Using UPET 0.3.1 with PET-MAD-S 1.6, candidates from 11 crystals of two elements are calculated one by one until the maximum zone-centre phonon frequency without LO shift matches 544 cm⁻¹ within 10 cm⁻¹. For each candidate, the mean nearest-neighbour distance was obtained in earlier calculations. The values are collected here.

| candidate | structure | mean nearest-neighbour distance (Å) |
|---|---|---|
| TaV6 | I4/mmm | 2.62 |
| LaTe | rock salt | 3.23 |
| Ge3N2 | R-3m | 2.18 |
| Na2Au3 | Immm | 2.83 |
| HfS2 | P2_1/c | 2.53 |
| TaAs | I4_1md | 2.61 |
| ScSe | rock salt | 2.73 |
| ZnTe | P6_3mc | 2.64 |
| NbCu2 | P6_422 | 2.57 |
| Ge3C | C2/m | 2.02 |
| ZnTe | P6_422 | 2.69 |

In earlier results for crystals of two elements, crystals with a larger mean nearest-neighbour distance mostly show a lower maximum zone-centre phonon frequency without LO shift. That is the rule used here to select candidates. Starting with ScSe, the result is 249 cm⁻¹. The result is too low, so the search moves to a smaller mean nearest-neighbour distance. For HfS2, with 2.53 Å, the value is 414 cm⁻¹. With the value below the target, Ge3N2 is chosen for its smaller mean nearest-neighbour distance of 2.18 Å. It yields 551 cm⁻¹. Here the search ends, since this is the crystal we wanted.